The target is a density of 8.179 g/cm³ for NiGe (Pnma), with a tolerance of 0.010 g/cm³. The biaxial strain in the (001) plane is varied between runs, each calculated with PBEsol in VASP 6.6.1. At settings other than 0, +1, +2 and +3 %, no runs could be done.

Starting at 0 %, one obtains 8.311 g/cm³. It is known that stretching a crystal usually lowers its density. With the current value too high, the search therefore moves to +2 %, where the result is 8.178 g/cm³. The deviation from the target is now within the tolerance, and the search is concluded.